# Mean nearest-neighbour distance of Sc3AlInN5 (R3m) versus biaxial strain in the (0001) plane: search for a target value

Runs with PET-OMat-S+D3(BJ) in UPET 0.3.1 determine at which biaxial strain in the (0001) plane the mean nearest-neighbour distance of Sc3AlInN5 (R3m) comes to 2.218 Å, within 0.002 Å. Only the settings 0, +1, +2 and +3 % are accessible to the calculations.

At 0 %, the first run yields 2.196 Å. Because stretching a crystal usually moves its atoms apart, a value that is too low points to the next setting, +1 %. It gives 2.207 Å. A straight line through the last two runs reaches the target at about +2.0 %. The nearest available setting, +2 %, gives 2.219 Å. The result meets the target of 2.218 Å within tolerance, so the search stops here, after three runs.